Calculations with PBEsol in SIESTA 5.4.2 are used to find at which biaxial strain in the (001) plane the minimum direct gap of BaTiO3 (P4mm) equals 2.095 eV, within 0.020 eV. Calculations are available only at -1.5, -0.75, 0, +0.75 and +1.5 %.

At -1.5 %, the first calculation gives 2.333 eV.

The search began at the end of the range of settings, where the result came out too high. This leaves settings on one side only. With -0.75 % the calculation gives 2.246 eV.

On a straight line through the last two runs, the target falls at roughly +0.55 %. The next run is therefore at +0.75 %, which gives 2.081 eV.

This meets the target of 2.095 eV within the tolerance, which ends the search.